Searching crystals of space group I-4 for a target maximum zone-centre phonon frequency without LO shift

Which of 11 crystals of space group I-4 has a maximum zone-centre phonon frequency without LO shift of 816.5 cm⁻¹, within 20.0 cm⁻¹? We compute the maximum zone-centre phonon frequency without LO shift one candidate at a time with MACE-MPA-0 in MACE. Earlier calculations give the bulk modulus of each candidate:

```
candidate   bulk modulus (GPa)
AlIn4SbP4                   68
Si9Ge                       84
Li2CdSiSe4                  32
LaTaSi2O8                  179
SiSnSe4                     15
MgZnSn2Sb4                  43
BeCd4Se5                    45
SiGeSn2O8                  191
Cu4SiGeO8                  111
Si4SnC5                    189
AgSnBO4                     81
```

Among crystals of space group I-4, a higher bulk modulus has mostly gone with a higher maximum zone-centre phonon frequency without LO shift in earlier results. The choice follows this. For AgSnBO4, the first candidate, the result is 795.4 cm⁻¹. Since the value is too low, we pick Si9Ge with its higher bulk modulus (84 GPa) and obtain 414.5 cm⁻¹. The result for Si9Ge moved away from the target, against the rule of thumb, so the bulk modulus is not all that counts. The search continues. Since the value is too low, we pick SiGeSn2O8 with its higher bulk modulus (191 GPa) and obtain 822.3 cm⁻¹. That matches 816.5 cm⁻¹ within tolerance, and this crystal is the one looked for, found after three runs.